PBE calculations in VASP are used to find the strain along [100] under uniaxial stress at which ScAl2N3 (Cm) has a volume per atom of 11.902 Å³, to within 0.009 Å³. Only the settings -1.2, 0, +1.2 and +2.4 % are open for runs.

Starting at -1.2 %, the result is 11.833 Å³.

The last result is too low, and stretching a crystal usually gives it more volume. The next run therefore uses 0 % and gives 11.897 Å³. That is near enough to 11.902 Å³, so the search ends after two runs.